Target: a band gap of 0.7 eV, within 0.1 eV. Candidates: 10 crystals that contain indium. I calculate them one by one with r2SCAN, in the unnamed code. The mean atomic mass is known in advance for all candidates:

```
candidate      structure  mean atomic mass (u)
Al2GaIn2Sb4As         C2                 91.53
Al2Ga3InP6            P1                 46.98
InCuSn2           P4/mmm                103.95
AlGaIn2O6          P-6m2                 42.23
LiIn2TlC2          P-6m2                 77.50
MgIn                Amm2                 69.56
In2CS                R3m                 68.43
Mg2AlInP2O10        P2_1                 25.77
Ga5In3N8            P3m1                 50.32
Sc6In2CN           Fm-3m                 52.54
```

My choice follows earlier results for crystals that contain indium, in which the band gap is mostly smaller where the mean atomic mass is higher.

I begin with InCuSn2 and get a band gap of 0.0 eV. Too low a result was obtained, and the next candidate, Al2GaIn2Sb4As, was picked for its lower mean atomic mass of 91.53 u. Its result is 0.6 eV. That matches 0.7 eV, so the search ends here.